The aim here is to find the biaxial strain in the (001) plane that gives CuRh2Sn (Heusler) a minimum optical phonon frequency of 145 cm⁻¹ within 2 cm⁻¹. All calculations were done with PBE in GPAW. Only 0, +1.2, +2.4 and +3.6 % can be used as settings.

I started at +1.2 %, which gives 149 cm⁻¹. The first result exceeds the target. To find out which way to go, I made a second run at +3.6 % and obtained 131 cm⁻¹. With the target between the values at +1.2 % and +3.6 %, I chose +2.4 %, which lies between these settings, and obtained 140 cm⁻¹. I could not find a setting within the tolerance. The target of 145 cm⁻¹ falls between the results for the adjacent settings +1.2 % and +2.4 %. The nearest result is that of +1.2 %, 149 cm⁻¹. Linear interpolation between the two gives an estimate of about +1.7 % for the target.

Below, each run mentioned in the text appears in the order in which I performed it.

```
strain (%),min. optical phonon at Γ (cm⁻¹)
1.2,149
3.6,131
2.4,140
```